### Setting pressure to reach a given change in volume per atom in Li2O (antifluorite)

Target: change in volume per atom of Li2O (antifluorite) at -4.393 % ± 0.200 %. Variable: pressure. Method r2SCAN, program VASP. Runs are available only at 1.5, 3, 4.5 and 6 GPa.

The first calculation, at 1.5 GPa, gives -1.596 %. Result of the first run is above the target. That run already sat at the limit of the range, so the search can only move one way. 3 GPa gives -3.001 %. A line through the last two results gives about 4.5 GPa. Nearest setting is 4.5 GPa, result -4.273 %. This is within the tolerance around the target of -4.393 %, so the search ends here after three runs.